Our question: at what strain along [010] under uniaxial stress does the mean nearest-neighbour distance of Fe2Ni2Pd3Pt (Amm2) reach 2.5697 Å, within 0.0008 Å? We answer it with PBEsol calculations in VASP 6.6.1. The available settings are 0, +1.2, +2.4 and +3.6 %. No values in between can be computed here.

We start at +1.2 %. The result is 2.5747 Å. We are too high, and one point says nothing about the slope. Next we run at 0 %, and get 2.5748 Å. That step made things worse. We switch to the other side and test +2.4 %. It returns 2.5696 Å. The result lies within the tolerance. The search is over after three runs.